Searching crystals of space group Pm-3m for a target band gap

A band gap of 1.7 eV is wanted, within 0.3 eV. The candidates are 10 crystals of space group Pm-3m. Each is calculated in turn, with HSE06@PBE in GPAW 26.7.0. A separate method, PBE, was used earlier to relax the structures.

Known values of mean atomic mass are given for all candidates in the following table.

| candidate | mean atomic mass (u) |
|---|---|
| Li8SO3 | 11.3 |
| Pb4TeSe3 | 149.2 |
| Li8Te3O | 37.9 |
| Pb4Se3S | 137.2 |
| Ag3SI | 96.5 |
| Ca3CdF8 | 32.1 |
| Ca3PN | 33.0 |
| Li8Se3O | 25.7 |
| Li4ClF3 | 15.0 |
| Mg3ZnS4 | 33.3 |

Among crystals of space group Pm-3m, a higher mean atomic mass has mostly been found together with a smaller band gap. The choice of candidates is guided by this.

The search begins with Li8SO3. It gives 4.7 eV.

The result is too high. A higher mean atomic mass is therefore sought. Li8Te3O is chosen (37.9 u), and it gives 2.2 eV.

The value is too high. The next candidate, Ag3SI, has a higher mean atomic mass (96.5 u). For it, 1.6 eV is obtained.

This crystal is accordingly the one looked for, and no further crystals are examined.